At which pressure does the Young's modulus of SiO2 (rutile) reach 565 GPa, within 3 GPa? Calculations with PBEsol in VASP are used to answer this. Calculations are available at 0, 4, 8 and 16 GPa and at no other settings.

The first run, at 8 GPa, gives 543 GPa. The value falls short of the target, but one run alone does not reveal which way the setting should change. A second run at 0 GPa gives 512 GPa. A straight line through the last two runs reaches the target at about 13.7 GPa. The nearest available setting is 16 GPa, which gives 564 GPa. Here the result agrees with the target of 565 GPa to within the tolerance, and the search closes after three runs.